Here the aim is to adjust the biaxial strain in the (0001) plane until the band gap of Al3AsP2 (P3m1) comes within 0.02 eV of 1.08 eV. Each run is a calculation with PBEsol in Quantum ESPRESSO 7.5. In the present case, a calculation can be run at -3.6, -2.4, -1.2 and 0 % only.

A first calculation is made at 0 %. The result is 1.21 eV.

Since the first run sat at the edge of the available settings and its value was too high, the remaining settings all lie on one side. Of these, −1.2 % is tried next and gives 1.09 eV.

The value agrees with the target of 1.08 eV within the tolerance, which concludes the search after two runs.